This example shows how to search for the biaxial strain in the (001) plane that brings the in-plane stress of Si2SnO6 (C2) to 0.911 GPa, within 0.090 GPa. Each run is a PBEsol calculation in VASP. Runs are possible at -1.6, -0.8, +0.8 and +1.6 %, and at no other settings in between or beyond these.

Our first calculation is at -1.6 %. The result is -0.973 GPa. At the moment the value is too low. It helps to recall that more stretching needs more tensile stress. Following this, we choose -0.8 %, and the result is -0.475 GPa. A linear estimate from the last two runs points to about +1.43 %. The nearest setting we can use is +1.6 %, and it gives 0.861 GPa. This lies within the tolerance, so the search is finished after three runs.